Target: a uniaxial stress of −1.3 GPa for GaInCu2S4 (I-4), within 0.1 GPa. To get there, the strain along [110] under uniaxial stress is changed and each run is calculated in the unnamed code with HSE06. The available settings are -1.5, -0.75, +0.75 and +1.5 %, and no others can be run.

Starting at +0.75 %, the calculation gives 0.6 GPa. More stretching needs more tensile stress. With the value too high, that points to −1.5 % as the next setting. Result: −1.3 GPa. With −1.3 GPa at −1.5 %, the search ends.